The task is to find the pressure at which MoTe2 (P6_3/mmc) has a lattice parameter c of 14.0613 Å, within 0.0200 Å, using r2SCAN+rVV10 in VASP. The choice is limited to 0, 0.5, 1 and 1.5 GPa, since runs are possible only there.

A first run at 0 GPa yields 14.2029 Å. The value so far is too high. Since pressure usually shortens the lattice parameters, the next setting is 1 GPa, which gives 13.9639 Å. A linear estimate from the last two runs puts the target near 0.59 GPa. The closest available setting is 0.5 GPa, which gives 14.0716 Å. The search therefore ends, since the result is within the tolerance.